Here we search among 8 crystals of space group P-4m2 for a band gap of 0.745 eV. A result within 0.050 eV counts as a match. We calculate the candidates one after another with revPBE in GPAW 26.7.0. Here are the candidates together with their volumes per atom, taken from earlier calculations.

| candidate | volume per atom (Å³) |
|---|---|
| InCuTe2 | 32.02 |
| ZrHfO4 | 11.61 |
| Al2SbAs | 27.17 |
| SiC3 | 8.18 |
| AlBAs2 | 18.84 |
| Si3Ge | 21.57 |
| ZrGeO4 | 11.20 |
| AlBiSb2 | 37.56 |

Let us use what is already known about crystals of space group P-4m2. For these crystals, earlier results show that a larger volume per atom mostly comes with a smaller band gap, and this helps us decide which candidate to try.

We begin the search with AlBiSb2. The result is 0.000 eV.

Since the value is too low, a crystal with a smaller volume per atom is chosen next. This is Al2SbAs, with 27.17 Å³, and it gives 0.741 eV.

This matches the target of 0.745 eV, so this crystal is the one we were looking for. The search took two runs.